Dependence of the volume per atom of Re4As6S3 (R3m) on strain along [11-20] under uniaxial stress

The aim is to find the strain along [11-20] under uniaxial stress for which Re4As6S3 (R3m) has a volume per atom of 19.556 Å³, to within 0.020 Å³. Calculations with MACE-MPA-0, carried out in MACE, serve this purpose. Calculations can be performed only at the following settings: -2, -1, 0, +1 and +2 %.

The first run, at 0 %, gives 19.395 Å³. The result so far is too low. The relation that stretching a crystal usually gives it more volume determines the side on which the search continues, and the calculation at +1 % yields 19.480 Å³.

Drawing a straight line through the two most recent runs gives an estimate of about +1.9 %. Of the available settings, +2 % lies nearest, and the run there gives 19.568 Å³. This value lies within the tolerance, and the search concludes.